Target for Ta2HgMo (Heusler): a density of 16.257 g/cm³, within 0.040 g/cm³. I vary the pressure and calculate each setting with PBEsol in the unnamed code. Runs are possible at 0, 4, 8 and 12 GPa only, so I have to work with those points.

At 0 GPa the first run gives 15.681 g/cm³.

The value so far is too low. Since pressure raises the density, I moved to 8 GPa, which gives 16.243 g/cm³.

That is inside the tolerance, and I need no further runs.